## Sc2Ge2Te5 (P-3m1): adjusting pressure to reach a required volume per atom

Problem: determine the pressure that gives Sc2Ge2Te5 (P-3m1) a volume per atom of 24.840 Å³ ± 0.200 Å³. Method: rev-vdW-DF2, as run in Quantum ESPRESSO 7.5. For this question, the available settings are 0, 2, 4, 6 and 8 GPa only.

The first run, at 2 GPa, gives 27.217 Å³. So far the value is too high. It is known that pressure lowers the volume per atom. The search therefore moves to 6 GPa, with the result 25.424 Å³. The last two results, joined by a straight line, meet the target at about 7.3 GPa. At 8 GPa, the available setting closest to this, the result is 24.733 Å³. This is within the tolerance, so the search ends.